Finding the biaxial strain in the (0001) plane at which Ge2As2Te5 (P-3m1) reaches a given volume per atom

At which biaxial strain in the (0001) plane does Ge2As2Te5 (P-3m1) have a volume per atom of 27.35 Å³, within 0.04 Å³? The calculations below, done with rev-vdW-DF2 in VASP 6.6.1, answer this. The setup allows runs at -3.6, -2.4, -1.2 and 0 % and at no other settings.

The first setting is 0 %. The result is 27.63 Å³. The value so far is too high. Since stretching a crystal usually gives it more volume, the next run was -1.2 %, which gave 27.36 Å³. This lies within the tolerance of the target, which ends the search.